For Co2Ir (I4/mmm), the lattice parameter c depends on the pressure. This search finds the pressure that gives a lattice parameter c of 10.444 Å, within 0.008 Å. The calculations are done with PW91 in VASP. Runs are possible only at the following settings: 0, 2.5, 5 and 10 GPa.

Run one uses 0 GPa. It yields 10.531 Å. The value so far is too high. Since pressure usually shortens the lattice parameters, the next setting is taken from the side this points to. That setting is 5 GPa. It gives 10.445 Å. The target of 10.444 Å is reached within the tolerance. The search stops after two runs.